The task was to find which of 12 crystals of four elements has a density of 6.2 g/cm³, within 0.3 g/cm³. The density was calculated for one candidate at a time with PBE in SIESTA. Known values of the mean atomic mass for the candidates are tabulated below.

| candidate | structure | mean atomic mass (u) |
|---|---|---|
| LaSn2PbO6 | R32 | 67.95 |
| TiTaPb2O6 | P4/mmm | 73.92 |
| CdCuW2O8 | P2 | 55.97 |
| SrCaZr2O6 | P4/mmm | 40.61 |
| NaLiBi2F12 | R-3m | 42.24 |
| Al2SnPbO6 | P-3m1 | 47.59 |
| Cu2Ag3AuSn2 | Amm2 | 110.64 |
| FeNiPdPt | Pmmm | 104.01 |
| Ca2TiGeN4 | I-4 | 32.09 |
| TiTa2VO8 | P2/m | 49.06 |
| ZrNiRuSi2 | I-4m2 | 61.43 |
| In2SiGeO7 | Cm | 40.21 |

The choice was guided by earlier results for crystals of four elements, among which a higher mean atomic mass mostly went with a higher density.

ZrNiRuSi2 was calculated first. Its density came out at 6.9 g/cm³. The value was above the target. CdCuW2O8 followed, with a lower mean atomic mass of 55.97 u, and yielded 7.6 g/cm³. For CdCuW2O8, the value went the wrong way despite the mean atomic mass. Other factors evidently played a part, and the search went on. To bring the value down, a lower mean atomic mass was needed. NaLiBi2F12, at 42.24 u, was calculated and returned 3.8 g/cm³. A linear estimate from the last two results placed the target near a mean atomic mass of 50.91 u. The closest remaining candidate, TiTa2VO8 at 49.06 u, returned 7.2 g/cm³. A straight line through the last two results put the target at a mean atomic mass of about 47.05 u. Of the remaining candidates, Al2SnPbO6 came nearest (47.59 u) and gave 6.2 g/cm³. The target of 6.2 g/cm³ was met by Al2SnPbO6, at 6.2 g/cm³, after five runs.